**Reaching a target minimum direct gap in CuBiSCl2 (Cmcm) by adjusting the strain along [010] under uniaxial stress**

For CuBiSCl2 (Cmcm), the aim is a minimum direct gap of 0.547 eV, within 0.006 eV. The strain along [010] under uniaxial stress is varied, and each setting is calculated with PBEsol in GPAW. Before these calculations, all structures had been relaxed with PBE. The accessible settings are limited to -3, -2, -1 and 0 %.

The initial run is made at 0 % and gives 0.587 eV.

The opening run, at an outermost setting, returned a value above the target. All remaining candidates lie on one side of it. The search continues with −1 %, which gives 0.548 eV.

With this value the target is reached within the tolerance. The search is complete.